Searching crystals of three elements for a set minimum direct gap

We searched 10 crystals of three elements for a minimum direct gap of 2.068 eV within 0.100 eV, running SCAN in GPAW on one candidate at a time. The geometries used here came from an earlier relaxation with PBEsol. Each candidate's mean atomic mass, known beforehand, is listed here.

```
candidate                  mean atomic mass (u)
Li8ZrO6 (R-3)                                16
LiInS2 (P3m1)                                46
Li8PbO6 (R-3)                                24
KInSe2 (I4/mcm)                              78
GaAl3N4 (P-43m)                              26
BaZrO3 (cubic perovskite)                    55
GaInAs2 (P-4m2)                              84
GeSiC2 (P-4m2)                               31
Cd2TeSe (Pmc2_1)                            108
Zn2CdS3 (I-4m2)                              57
```

For crystals of three elements, a higher mean atomic mass had mostly come with a smaller minimum direct gap in earlier results, so the search followed that trend.

1. We started with LiInS2, which gave 1.087 eV.
2. This was too low, so the next candidate had a lower mean atomic mass: GaAl3N4, at 26 u. It gave 4.019 eV.
3. The linear estimate pointed to a mean atomic mass of about 39 u. Among the remaining candidates, GeSiC2 was nearest with 31 u, and it gave 2.140 eV.

With this result the crystal was identified, and the search was complete.